The search covers 17 crystals of space group P3m1 that contain yttrium. The goal is a density of 5.36 g/cm³ within 0.10 g/cm³, calculated for each candidate in turn with MACE-MPA-0 in MACE 0.3.16.

The table below lists the mean atomic mass of every candidate, which is already known.

| candidate | mean atomic mass (u) |
|---|---|
| LaY2GaO6 | 48.24 |
| YGaBN3 | 35.24 |
| LaYGa2O6 | 46.33 |
| YGaInN3 | 52.58 |
| LaY | 113.91 |
| YAl2InN4 | 39.21 |
| YAl4BN6 | 24.31 |
| YAl3N4 | 28.23 |
| La2LuYO6 | 63.77 |
| La3YO6 | 60.16 |
| YSc3Al2O9 | 28.12 |
| La2Y2Sc2O9 | 45.97 |
| YGaAs2 | 77.12 |
| CeYO3 | 55.40 |
| YSc4BN6 | 30.30 |
| YCuTeO | 74.01 |
| YScInN3 | 48.45 |

For crystals of space group P3m1 that contain yttrium, previous calculations show that mean atomic mass and density mostly rise together. A higher mean atomic mass thus points to a higher density, and we choose accordingly.

The search begins with YGaAs2. The calculation yields a density of 4.46 g/cm³.

The result lies below the target. You move to a higher mean atomic mass and pick LaY (113.91 u), which yields 5.42 g/cm³.

That matches the target of 5.36 g/cm³, and the search ends after two runs.